## Maximum zone-centre phonon frequency without LO shift of V2C (CdI2 type) as a function of biaxial strain in the (0001) plane

This section determines the biaxial strain in the (0001) plane at which V2C (CdI2 type) has a maximum zone-centre phonon frequency without LO shift of 684.2 cm⁻¹, within 1.0 cm⁻¹, using PBEsol in the unnamed plane-wave code. Calculations can only be run at 0, +0.75, +1.5 and +2.25 %.

With the first setting, 0 %, the value is 703.3 cm⁻¹. A value that is too high, from a first run at an extreme setting, leaves settings on one side only. Next in line was +0.75 %, which gave 694.0 cm⁻¹.

The last two runs, joined by a straight line, point to about +1.54 %. Taking the nearest setting, +1.5 %, gives 684.5 cm⁻¹. Since the result falls within the tolerance of the target, the search ends.